Which of 13 crystals that contain arsenic has an effective electron mass of 0.8 mₑ, within 0.1 mₑ? We calculated the effective electron mass for one candidate at a time with mBJ in VASP. Relaxation of the structures had been done with PBE ahead of these runs.

Earlier calculations give the minimum direct gap of each candidate:

```
candidate   structure  minimum direct gap (eV)
Al2AsP            R3m                      2.8
Al6GaBAs8       P-42m                      1.8
Al2InAs2P        Imm2                      1.9
PbAs2S4          Pnma                      1.3
Al2InSbAs2       Imm2                      1.0
Li3AsO4          Pnma                      6.5
Ga4SbAs2P          Pm                      0.5
LiCdAsO4          I-4                      5.5
In4As3P         I-42m                      0.6
Ga5As4P           I-4                      1.5
Y2Mg3As4        P-43m                      2.2
In3As2P         I-4m2                      0.7
CsAsH2O4       P2_1/m                      6.4
```

Among earlier results for crystals that contain arsenic, those with a larger minimum direct gap mostly have a larger effective electron mass, which guides the choice here. For Al6GaBAs8, the first candidate, the effective electron mass is 0.2 mₑ. The result is below the target, so we moved to Li3AsO4, whose minimum direct gap is larger at 6.5 eV. It gives 0.8 mₑ. That identifies the crystal sought, and no further candidates are needed.